**Worked example: choosing among crystals of space group Pm-3m by longitudinal speed of sound**

We want to find, among 9 crystals of space group Pm-3m, a crystal with a longitudinal speed of sound of 5.76 km/s, allowing 0.20 km/s either way. The longitudinal speed of sound is calculated one candidate after another with r2SCAN in VASP 6.6.1. For each candidate, the mean nearest-neighbour distance has been calculated before, and we gather these values in the table below.

```
candidate,mean nearest-neighbour distance (Å)
Sc3AlC,2.44
LaB6,1.86
Zr3TaC4,2.32
ScMn3S4,2.60
Sc3AlGe,2.71
Pb4Te3Se,3.23
HgPb3Te4,3.22
Sc3AlSi,2.69
Pt4Se3S,2.60
```

Earlier results for crystals of space group Pm-3m show that mean nearest-neighbour distance and longitudinal speed of sound mostly move in opposite directions, so that a larger mean nearest-neighbour distance tends to go with a smaller value of longitudinal speed of sound. We use this to guide the choice among the candidates. The first candidate is Sc3AlSi, and its longitudinal speed of sound comes out as 6.95 km/s. Since the result is too high, we choose Sc3AlGe, whose mean nearest-neighbour distance of 2.71 Å is larger. The calculation gives 6.28 km/s. We are above the target and therefore move to a larger mean nearest-neighbour distance. For HgPb3Te4, at 3.22 Å, we find 2.91 km/s. We now check whether any candidate remains worth computing. The results collected so far, interpreted through the rule that guided the search, indicate that the wanted crystal has a mean nearest-neighbour distance between 2.71 Å and 3.22 Å. Among the untried candidates there is none with a mean nearest-neighbour distance in that range, so the search for 5.76 km/s ends here after three runs. The closest value we reached was 6.28 km/s, belonging to Sc3AlGe.